For Rb2Cu2Br3Cl3 (Cm), the task is to find the strain along [100] under uniaxial stress at which the volume per atom equals 25.61 Å³ to within 0.02 Å³. The runs below are PBEsol calculations done in VASP. Calculations are available at -1, 0, +1 and +2 % and at no other settings.

The first run, at 0 %, gives 25.67 Å³. We know that stretching a crystal usually gives it more volume. With the current value too high, this points to −1 % as the next setting, which gives 25.57 Å³. Here the search stops without success. The results for the neighbouring settings −1 % and 0 % fall on opposite sides of 25.61 Å³, and both miss the tolerance. The closer one is −1 %, at 25.57 Å³. A straight-line estimate between them gives about −0.6 %.